The question is which of 10 films that contain sulfur has an electron affinity of 4.022 eV, to within 0.090 eV. We answer it with r2SCAN calculations in VASP 6.6.1, one candidate at a time. All crystal structures are relaxed beforehand with PBE. For each candidate, the band gap is known from earlier calculations and appears in the table below.

| candidate | crystal structure | film | band gap (eV) |
|---|---|---|---|
| CaMgS2(10-10) | R-3m | 6.7 Å | 2.286 |
| Ca2Zn2SeS3(11-20) | P3m1 | 4.2 Å | 3.159 |
| GaCuSeS(010) | Cc | 3.9 Å | 2.261 |
| MgS(10-10) | P6_3mc | 7.0 Å | 3.328 |
| ScTlS2(11-20) | P6_3/mmc | 3.8 Å | 2.987 |
| CdBiS2Br(110) | C2/m | 7.8 Å | 2.329 |
| AuPS4(100) | I-4 | 13.1 Å | 0.672 |
| NaSbSeS(11-20) | R3m | 10.2 Å | 1.260 |
| PtS(101) | P4_2/mmc | 18.3 Å | 0.609 |
| TiSnS4(110) | Imma | 5.1 Å | 1.142 |

Among films that contain sulfur, a larger band gap mostly goes with a smaller electron affinity in earlier results. We use this trend to choose the next candidate. We start with NaSbSeS(11-20), whose electron affinity comes out at 3.588 eV. To bring the value up, we select AuPS4(100), whose band gap of 0.672 eV is smaller, and obtain 5.364 eV. A linear estimate from the last two points suggests a band gap near 1.116 eV. The closest remaining candidate is TiSnS4(110), at 1.142 eV, giving 5.157 eV. Search terminated without result. From the results so far and the search rule, the sought crystal should have a band gap between 1.142 eV and 1.260 eV. None of the untried candidates falls in this interval. Closest value obtained: 3.588 eV, for NaSbSeS(11-20).